We're looking among 15 crystals that contain sulfur for one with a minimum direct gap of 0.55 eV, to within 0.05 eV. We work through them one by one, using LDA in Quantum ESPRESSO. The atomic positions and cells were relaxed with PBEsol first.

We start from the mean atomic mass of each candidate, which is already known:

| candidate | structure | mean atomic mass (u) |
|---|---|---|
| MgCdS2 | P3m1 | 50 |
| Pb2TeS | R-3m | 144 |
| CsAg2PS4 | I-42m | 63 |
| Na3SbS4 | I-43m | 40 |
| NaAg2PS4 | I-42m | 50 |
| CdAg2SiS4 | I-42m | 61 |
| Zn2BeCd3S6 | P3m1 | 56 |
| Zn4Se3S | Pm | 66 |
| Au3AsS3 | R3c | 109 |
| MgZn3SeS3 | R3m | 49 |
| ZnAu2SiS4 | I-4 | 77 |
| InTlS2 | I4/mcm | 96 |
| Tl2Au2SnS4 | Ibam | 117 |
| Mg3HgSeS3 | P3m1 | 56 |
| TiCdCu2S4 | I-42m | 52 |

For crystals that contain sulfur, a higher mean atomic mass has mostly gone with a smaller minimum direct gap in earlier results, so that's a useful guide here.

The first candidate is Zn2BeCd3S6, which gives 1.25 eV.

Since the result is above the target, we pick InTlS2 with its higher mean atomic mass of 96 u. That gives 0.60 eV.

That's within the tolerance of the target, so we have found our crystal.